To see at which biaxial strain in its plane ZnPbTe2 (single layer) attains a mean nearest-neighbour distance of 2.7813 Å, within 0.0008 Å, we run a sequence of calculations with AM05 in SIESTA. It is worth stating the constraint explicitly: the only settings available for runs are -0.5, 0, +0.5 and +1 %.

We begin at +0.5 % and obtain 2.7921 Å. The value so far is too high. Since stretching a crystal usually moves its atoms apart, the next setting should lie on the side this indicates, and so we take -0.5 %, which gives 2.7814 Å. That meets the tolerance, and we can stop after two runs.